**Matching a target mean nearest-neighbour distance among crystals of space group I-4m2 that contain antimony**

Which of 13 crystals of space group I-4m2 that contain antimony has a mean nearest-neighbour distance of 2.711 Å, within 0.030 Å? The mean nearest-neighbour distance is calculated for one candidate at a time with PBE in CP2K 2026.2. The mean atomic mass of each candidate is listed below. These values are already known.

| candidate | mean atomic mass (u) |
|---|---|
| Al2InSbN2 | 53.09 |
| Al2InSbP2 | 58.75 |
| Al2GaSb2As | 73.69 |
| Ga3SbAs2 | 80.13 |
| GeSb2Te2Se2 | 104.18 |
| In5SbAs2P2 | 90.77 |
| YAl2Ga4SbN8 | 40.97 |
| Ga5SbAs2P2 | 68.22 |
| Al8Sb4AsP3 | 54.42 |
| GaSb2As2P | 82.34 |
| AlGa2Sb3 | 88.62 |
| AlIn2Sb3 | 103.65 |
| Ga3SbP2 | 65.48 |

Earlier results on crystals of space group I-4m2 that contain antimony give a trend. Where the mean atomic mass is higher, the mean nearest-neighbour distance is mostly larger. The choice of candidate follows it.

The search starts with Al2InSbP2. The result is 2.500 Å. The result is below the target, so a crystal with a higher mean atomic mass comes next. This is Al2GaSb2As, with 73.69 u. Its result is 2.609 Å. The linear estimate from the last two results is a mean atomic mass of about 87.67 u. Among the remaining candidates, AlGa2Sb3 is nearest, with 88.62 u. The result is 2.697 Å. This is the crystal that was sought. The search ends.